Search over biaxial strain in the (10-10) plane for a target volume per atom in ZnHgSe2 (P3m1)

We run VASP 6.6.1 with r2SCAN at several values of the biaxial strain in the (10-10) plane until the volume per atom of ZnHgSe2 (P3m1) lies within 0.040 Å³ of 26.247 Å³. We restrict the calculations to the settings -1.6, -0.8, 0, +0.8 and +1.6 %, since the setup admits no others.

We begin with a run at 0 %. It gives 26.028 Å³. The current value is too low. Since stretching a crystal usually gives it more volume, the search moves to +0.8 %, which gives 26.228 Å³. With this result inside the tolerance around the target of 26.247 Å³, the search concludes after two runs.